Finding a crystal with a given density of states near the Fermi level among crystals of the Cu3Au type

The search covers 9 crystals of the Cu3Au type. Sought: a density of states near the Fermi level of 0.70 states/eV per atom within 0.02 states/eV per atom, calculated with HISS in the unnamed code, one candidate per run.

Candidates and their mean nearest-neighbour distance from prior calculations:

| candidate | mean nearest-neighbour distance (Å) |
|---|---|
| TiIr3 | 2.70 |
| Ti3Al | 2.85 |
| Ti3Ga | 2.83 |
| Ti3In | 2.93 |
| FeNi3 | 2.51 |
| AgPt3 | 2.79 |
| CoNi3 | 2.50 |
| CdPt3 | 2.82 |
| NbRh3 | 2.71 |

Guide for the search: in crystals of the Cu3Au type, earlier results pair a larger mean nearest-neighbour distance mostly with a higher density of states near the Fermi level. First candidate: AgPt3, with a density of states near the Fermi level of 0.63 states/eV per atom. A larger mean nearest-neighbour distance should raise the result. Candidate Ti3Al (2.85 Å) gives 0.62 states/eV per atom. The value for Ti3Al went the wrong way. The mean nearest-neighbour distance is evidently not the only factor. Being below the target, this result points to a crystal with a larger mean nearest-neighbour distance. Ti3In, whose mean nearest-neighbour distance is 2.93 Å, gives 0.71 states/eV per atom. That matches the target within tolerance. The search ends with this crystal.